The target is a change in volume per atom of -7.794 % for Zn4TeS3 (Cm), within 0.300 %. The setting to vary is the pressure. Each run uses MACE-MPA-0 in MACE. The choice of setting is limited to 2, 4, 6 and 8 GPa.

At 8 GPa, the first run gives -9.842 %. Run one used an end setting and came out too low. That leaves settings on one side only. Next is 6 GPa, which gives -7.907 %. That is close enough. The search took two runs.